Here we search among 13 films with (11-20) faces for a surface energy of 1.1 J/m². A result within 0.1 J/m² counts as a match. We calculate the candidates one after another with MACE-MPA-0 in MACE 0.3.16. Here are the candidates together with their mean nearest-neighbour distances, taken from earlier calculations.

```
candidate          crystal structure    film  mean nearest-neighbour distance (Å)
Sc2CO(11-20)                   P-6m2   5.7 Å                                 2.11
AlGaIn2Sb4(11-20)               P3m1   4.5 Å                                 2.71
TiNbC2(11-20)                   R-3m   7.7 Å                                 2.12
In4CoAu(11-20)                  R-3m   9.1 Å                                 2.66
ZrHfCN(11-20)                    R3m   6.5 Å                                 2.14
CrC(11-20)                   WC type   5.3 Å                                 1.95
CuIr(11-20)                  WC type   6.6 Å                                 2.56
GaInSbP(11-20)                  P3m1   8.4 Å                                 2.48
LaYO3(11-20)                   P-3m1   7.6 Å                                 2.24
MgCdSeS(11-20)                  P3m1   6.3 Å                                 2.48
CdSnO3(11-20)                    R3c  11.1 Å                                 2.09
MgCdTe2(11-20)                   R3m   7.0 Å                                 2.79
AlGa2N3(11-20)                  P3m1   9.5 Å                                 1.89
```

Earlier results for films with (11-20) faces show that those with a larger mean nearest-neighbour distance mostly have a lower surface energy. We can use this to guide our choice among the candidates.

The first candidate is CrC(11-20). Its surface energy comes out as 3.0 J/m². The result is above the target. Moving to a larger mean nearest-neighbour distance leads to GaInSbP(11-20), whose mean nearest-neighbour distance is 2.48 Å. The calculation gives 0.4 J/m². A straight line through the last two results puts the target at a mean nearest-neighbour distance of about 2.34 Å. Of the candidates left, LaYO3(11-20) comes nearest, with 2.24 Å, and it gives 1.1 J/m². This lies close enough to 1.1 J/m², so the search ends with this crystal after three runs.